Calculations with PBE in VASP 6.6.1 are used to find the biaxial strain in the (001) plane at which the mean nearest-neighbour distance of TiMo (Cmmm) equals 2.6840 Å to within 0.0009 Å. The available settings are limited to -1, -0.5, 0, +0.5 and +1 %, and no runs are possible in between.

Run 1 at 0 %: 2.6735 Å. The value falls short of the target. To establish which way to go, a run at -0.5 % follows. It gives 2.6780 Å. By a linear estimate the target lies at about -1.17 %. The nearest setting, -1 %, is run next and gives 2.6837 Å. This is within tolerance of the target, and the search ends.